The band gap of Na2H3CO4F (P2_1/m) should reach 5.085 eV, within 0.001 eV. The biaxial strain in the (010) plane needed for this is found by PBEsol calculations in Quantum ESPRESSO 7.5. Results can be obtained for -2, -1, 0, +1 and +2 %, but not for intermediate or other settings.

At 0 %, the first run yields 5.083 eV. The result falls short of the target, but one run cannot show the direction. A second run, at +1 %, yields 5.018 eV. The direction was wrong. A run on the other side, at -1 %, gives 5.088 eV. None of the available settings meets the target. The results for -1 % and 0 %, which are neighbours, enclose 5.085 eV but both lie outside the tolerance. Of the two, 0 % is closer, with 5.083 eV. Linear interpolation gives an estimate of about -0.4 %.

All runs so far, in chronological order:

| strain (%) | band gap (eV) |
|---|---|
| 0 | 5.083 |
| 1 | 5.018 |
| -1 | 5.088 |